The biaxial strain in the (0001) plane is sought at which the density of Si3Ge3N8 (P-6) comes to 4.374 g/cm³ (tolerance 0.010 g/cm³). Method: PET-OMat-S in UPET. Runs can be made at -3, -2, -1 and 0 % only.

A first run at 0 % yields 4.232 g/cm³.

The value is too low. Since stretching a crystal usually lowers its density, the next setting is -1 %, which gives 4.300 g/cm³.

The last two runs, joined by a straight line, point to about -2.1 %. At -2 %, the closest available, the result is 4.368 g/cm³.

This matches 4.374 g/cm³ within the tolerance. The search ends after three runs.